### Minimum direct gap of InP (zinc blende) as a function of strain along [001] under uniaxial stress

At which strain along [001] under uniaxial stress does InP (zinc blende) reach a minimum direct gap of 0.561 eV, within 0.005 eV? Runs with PBEsol in GPAW 26.7.0 answer this. The available settings are 0, +0.8, +1.6 and +2.4 %, and no others can be run.

Starting at 0 %: 0.591 eV. Run one sat at the edge of the available settings and came out too high. With one side left to search, +1.6 % is next. Result: 0.529 eV. Straight-line estimate: +0.77 %. Next run at +0.8 %, the nearest available, returns 0.561 eV. This result is close enough to 0.561 eV, and the search ends.

For reference, the full sequence of runs is collected in the following table.

| strain (%) | minimum direct gap (eV) |
|---|---|
| 0 | 0.591 |
| 1.6 | 0.529 |
| 0.8 | 0.561 |